We look for a change in volume per atom of 2.32 %, within 0.20 %, among 11 bismuth-doped crystals. Each candidate is calculated in turn with MACE-MPA-0 in MACE 0.3.16. Here are the distances to the site's neighbours of all candidates, taken from earlier calculations.

| candidate | crystal structure | defect | mean distance to neighbours (Å) |
|---|---|---|---|
| Si2GeN4 | P2_1/m | Bi-doped, cell of 28 atoms | 2.09 |
| GaN | wurtzite | Bi-doped, cell of 36 atoms | 2.25 |
| Cd2SeS | R3m | Bi-doped, −3% biaxial strain in the (0001) plane, cell of 28 atoms | 2.81 |
| HfSnS4 | Imma | Bi-doped, cell of 24 atoms | 2.78 |
| Si3Ge5Sn2 | R3m | Bi-doped, cell of 30 atoms | 2.71 |
| Ga4GeSb2Se | I-42m | Bi-doped, cell of 40 atoms | 2.74 |
| Ba2TiSnO6 | Fm-3m | Bi-doped, cell of 40 atoms | 2.22 |
| Mg3Zn2CdO6 | P3m1 | Bi-doped, cell of 36 atoms | 2.33 |
| Zn2CdSe3 | P3m1 | Bi-doped, cell of 24 atoms | 2.64 |
| In2S3 | R-3c | Bi-doped, cell of 30 atoms | 2.93 |
| ZrHf3O8 | I-42m | Bi-doped, cell of 24 atoms | 2.31 |

Among bismuth-doped crystals, a larger distance to the site's neighbours has mostly gone with a smaller change in volume per atom in earlier results. The search uses this to pick candidates. The search begins with Bi-doped Mg3Zn2CdO6, whose change in volume per atom is 4.49 %. Too high, so a larger distance to the site's neighbours is wanted next. Bi-doped Zn2CdSe3, with 2.64 Å, gives 2.46 %. The result is within the tolerance. This is the crystal we were searching for.